I wanted to find the share of In replaced by Ga at which VInGeC (single layer) has a lattice parameter a of 2.964 Å, give or take 0.004 Å, and used r2SCAN in GPAW 26.7.0 to get there. Keep in mind that I can only compute at 0, 33.3, 66.7 and 100 %.

At 66.7 % the first calculation gives 2.906 Å.

The value is below the target, and with a single point I can't tell the direction, so I tried 0 % next, which gives 2.962 Å.

Since this is within the tolerance, I ended the search here.